## Screening crystals of two elements by maximum zone-centre phonon frequency without LO shift

Using vdW-DF-cx in SIESTA, we search 14 crystals of two elements for one with a maximum zone-centre phonon frequency without LO shift of 528.2 cm⁻¹, allowing a deviation of 20.0 cm⁻¹. Candidates are calculated one at a time.

From earlier calculations, the candidates have the following values of mean nearest-neighbour distance.

\begin{tabular}{lr}
\hline
candidate & mean nearest-neighbour distance (Å) \\
\hline
K2Se (antifluorite) & 3.32 \\
InS (P6\_3/mmc) & 2.55 \\
CrSi2 (P6\_222) & 2.47 \\
CoNi (P4/mmm) & 2.43 \\
TiS3 (P2\_1/m) & 2.27 \\
TlBi2 (P6/mmm) & 3.33 \\
WS3 (P6/mmm) & 2.34 \\
TaMo (CsCl type) & 2.78 \\
CaPb3 (Cu3Au type) & 3.47 \\
LiBr (wurtzite) & 2.56 \\
SrLi2 (cubic Laves) & 3.42 \\
CoRu (CsCl type) & 2.51 \\
CaAl2 (P6/mmm) & 2.85 \\
TiC (rock salt) & 2.16 \\
\hline
\end{tabular}

The choice of candidate is guided by earlier results for crystals of two elements, in which a larger mean nearest-neighbour distance mostly came with a lower maximum zone-centre phonon frequency without LO shift. First, we calculate LiBr. The result is 343.8 cm⁻¹. That is too low. Moving to a smaller mean nearest-neighbour distance, we take TiC, whose mean nearest-neighbour distance is 2.16 Å. Its result is 537.9 cm⁻¹. The search ends here, as this crystal matches what we were looking for.